At what pressure does CsPbI3 (cubic perovskite) reach a density of 10.45 g/cm³, to within 0.20 g/cm³? Calculations with PBE in the unnamed plane-wave code answer this. The set of possible runs is fixed: -2, -1, 0, 3, 7, 15, 30, 50, 75 and 100 GPa.

The search begins with a run at 0 GPa, giving 4.59 g/cm³. As pressure raises the density, and the result so far is too low, 30 GPa is tried next. It yields 8.00 g/cm³. On a straight line through the two most recent points, the target would be met at about 51.6 GPa. The closest available setting, 50 GPa, gives 9.09 g/cm³.

The linear estimate based on the last two results is about 75.0 GPa, so the next run is at 75 GPa, the nearest available setting. It gives 10.14 g/cm³. That was a move in the right direction, though not far enough, so we go on to 100 GPa, which gives 10.99 g/cm³. Since 75 GPa and 100 GPa are next to each other among the settings and the target of 10.45 g/cm³ lies between their results, there is nothing further to try. Neither is within the tolerance. The nearer result is 10.14 g/cm³, for 75 GPa, and a straight line between the two reaches the target at about 84.1 GPa.